Crystals that contain magnesium screened for effective hole mass

Among 16 crystals that contain magnesium, the target is an effective hole mass of 1.59 mₑ to within 0.10 mₑ. Calculations use PBE in GPAW 26.7.0 and treat one candidate at a time. The table below lists the band gap of every candidate, taken from earlier calculations.

```
candidate            band gap (eV)
MgZn5O6 (P31m)                 1.1
MgZnCl4 (Cmmm)                 3.3
Mg2ZnGeO4 (P2/m)               1.6
Ba3CaMg2B3O9F3 (R3)            4.0
Mg2Cd3HgTe6 (Cm)               0.8
Mg3Cd5Te8 (Pm)                 1.1
Ca2Mg4Bi3P (Cm)                0.5
Mg3Cd3Te5S (P31m)              1.3
MgHfTa2O8 (C2)                 3.8
Mg3CdTe4 (Cm)                  1.7
Mg5HgO6 (P2/m)                 1.5
Mg2HfTiO6 (R3m)                2.1
Mg3CdSe2S2 (P3m1)              2.1
Mg4TeSe3 (P3m1)                1.7
MgZnCd2Te3Se (Pmm2)            0.9
MgTe (P6_3mc)                  2.4
```

For crystals that contain magnesium, earlier results indicate that the effective hole mass is mostly larger where the band gap is larger. The choice of candidates follows this trend. For MgZn5O6, the first candidate, the effective hole mass comes out at 0.60 mₑ. That is too low, so a crystal with a larger band gap comes next: Mg2HfTiO6, with a band gap of 2.1 eV. It gives 1.66 mₑ. The search therefore ends: this is the crystal sought.